Selection from crystals that contain tin on the basis of band gap

We require a crystal, from 11 crystals that contain tin, whose band gap is 0.82 eV (tolerance 0.08 eV). Each candidate is calculated in turn with the unnamed plane-wave code at the PBE level. The mean nearest-neighbour distance of each candidate is known from earlier calculations and is listed below.

\begin{tabular}{lrr}
\hline
candidate & structure & mean nearest-neighbour distance (Å) \\
\hline
Fe3Mo3Sn2 & P-6m2 & 2.618 \\
Si6SnC7 & R3m & 1.906 \\
HfSn3O8 & Pm & 1.996 \\
CdSnPb4Te6 & P-3m1 & 3.210 \\
SnC & wurtzite & 2.198 \\
Si3SnSe7S & P1 & 2.290 \\
Ge2Sn & Pnnm & 2.648 \\
TiSnPb2O6 & P4mm & 2.061 \\
InAg2Sn & P-6m2 & 2.990 \\
Si8Ge2SnC & Cm & 2.251 \\
HfSn3S8 & I-42m & 2.507 \\
\hline
\end{tabular}

The selection draws on earlier results for crystals that contain tin, in which a larger mean nearest-neighbour distance has mostly been accompanied by a smaller band gap. The first calculation, for Si8Ge2SnC, yields 0.00 eV. This is below the target, so a crystal with a smaller mean nearest-neighbour distance was chosen next: Si6SnC7, whose mean nearest-neighbour distance is 1.906 Å. It gives 0.81 eV. The result lies within tolerance of the target of 0.82 eV, so the search closes with this crystal.